Tuning the bulk modulus of GeO2 (rutile) by biaxial strain in the (001) plane

At what biaxial strain in the (001) plane does the bulk modulus of GeO2 (rutile) reach 276.0 GPa, within 3.0 GPa? To be settled by PBEsol calculations in Quantum ESPRESSO. We are restricted to -3.6, -2.4, -1.2 and 0 %. Any other setting cannot be run.

Starting at −1.2 % gives 252.6 GPa.

Too low so far, and one run does not show which way to move. Second run at −2.4 %: 275.3 GPa.

This is close enough to 276.0 GPa, so the search ends here, after two runs.